Our aim is a volume per atom of 32.6 Å³ for RbK2BiCl6 (Fm-3m), within 0.3 Å³, by choosing the pressure. We find the right setting through PBEsol calculations done with GPAW. We are restricted here to a fixed set of settings, namely 0, 1.5, 3 and 4.5 GPa.

We start with 0 GPa and obtain 36.9 Å³. We know that pressure lowers the volume per atom. With the current value too high, this points to 3 GPa as the next setting, and the run there gives 32.5 Å³. Since this falls within the tolerance, the search ends after two runs. Between the runs, a value of exactly 32.6 Å³ would be expected at roughly 2.93 GPa.